I want to know at which biaxial strain in the (110) plane the maximum atomic spin moment of Fe2CoAu (P4/mmm) comes to 2.639 μB, within 0.004 μB. To find out, I run PBE calculations in FLEUR. I can only run the calculation at the following settings: -4.5, -3, -1.5 and 0 %.

The first run, at 0 %, gives 2.722 μB. Since I began at an extreme setting and the value was too high, every remaining candidate lies on one side of it. I therefore move to -3 % and obtain 2.667 μB. From the last two runs, a straight line suggests about -4.5 %. I take -4.5 %, the nearest available setting, which gives 2.636 μB. That is close enough to the target of 2.639 μB, and I stop after three runs.

For reference, here are all the runs from this section, in the order I carried them out.

| strain (%) | max. spin moment of an atom (μB) |
|---|---|
| 0 | 2.722 |
| -3 | 2.667 |
| -4.5 | 2.636 |